Looking for a density of states near the Fermi level of 0.74 states/eV per atom within 0.03 states/eV per atom among 9 crystals that contain vanadium, calculating one candidate at a time with LDA in CP2K. The structures used here were relaxed with PBEsol first. The mean atomic mass of each candidate is already known:

| candidate | structure | mean atomic mass (u) |
|---|---|---|
| V4CN3 | Pmmm | 32 |
| VNiSi | half-Heusler | 46 |
| V3Sn | Pm-3n | 68 |
| V2GeO | Cmmm | 48 |
| ScVNi2 | P4/mmm | 53 |
| Zr2VN3 | Immm | 46 |
| V2FeO6 | C2/m | 28 |
| VMoC | I-4m2 | 53 |
| ScVCu2 | P4/mmm | 56 |

In earlier results for crystals that contain vanadium, those with a higher mean atomic mass mostly showed a higher density of states near the Fermi level. So we lean on the mean atomic mass when choosing.

The first run is ScVNi2, giving 1.28 states/eV per atom. Since the value exceeds the target, the next candidate is V4CN3, whose mean atomic mass is lower at 32 u. Its result is 0.74 states/eV per atom. This is the crystal we were looking for, found after two runs.